Locating a target formation energy among crystals that contain hafnium

Among 10 crystals that contain hafnium, the one with a formation energy of −1.51 eV/atom, within 0.08 eV/atom, was sought. The formation energy was calculated for one candidate at a time at the PBE level with the unnamed plane-wave code.

The mean nearest-neighbour distance of each candidate, as known from earlier calculations, is listed in the following table.

| candidate | mean nearest-neighbour distance (Å) |
|---|---|
| HfMnZn (Ama2) | 2.5248 |
| Hf3TiO8 (P-4m2) | 2.0272 |
| Ca2HfRuO6 (C2/m) | 2.0803 |
| HfNbCN (P3m1) | 2.2778 |
| HfWO4 (Cmmm) | 2.0420 |
| Hf4CN3 (Cmmm) | 2.2766 |
| HfSi4Ge2SnO16 (C2) | 1.6717 |
| Hf2TiNbSi4 (Pmmm) | 2.6628 |
| Hf3Ge3N8 (R-3m) | 1.9952 |
| Hf3NbC4 (R-3m) | 2.2944 |

Earlier results for crystals that contain hafnium show that those with a larger mean nearest-neighbour distance mostly have a higher formation energy. This trend was used to guide the choice of candidates.

1. Initially, Hf2TiNbSi4 was calculated, and its formation energy was found to be −0.43 eV/atom.
2. The value being above the target, the next candidate was Hf3NbC4, which has a smaller mean nearest-neighbour distance (2.2944 Å). It gave −0.90 eV/atom.
3. A crystal with a smaller mean nearest-neighbour distance was required, since the result was too high. For Ca2HfRuO6, with 2.0803 Å, the calculation yielded −2.53 eV/atom.
4. A straight line through the last two results put the target at a mean nearest-neighbour distance of about 2.2143 Å. Of the candidates left, Hf4CN3 came nearest, at 2.2766 Å, and gave −1.54 eV/atom.

Since this result lies within the tolerance, the search was concluded with this crystal.